## Finding the thickness of a film with (010) faces that gives WMoSi4 (Cmmm) the wanted density of states near the Fermi level

At which thickness of a film with (010) faces does the density of states near the Fermi level of WMoSi4 (Cmmm) reach 1.16 states/eV per atom, within 0.04 states/eV per atom? We answer this with PBEsol calculations in GPAW 26.7.0. The workflow accepts only 3.9, 7.8, 11.7 and 15.7 Å as settings, so the answer has to come from this list.

We start at 7.8 Å and get 0.51 states/eV per atom. The value is too low. With only one run we cannot tell the direction, so a second run at 15.7 Å follows and gives 0.32 states/eV per atom.

We move away from the target, so the next run goes the other way, to 3.9 Å, and yields 1.18 states/eV per atom. This meets the target of 1.16 states/eV per atom within the tolerance, which ends the search after three runs.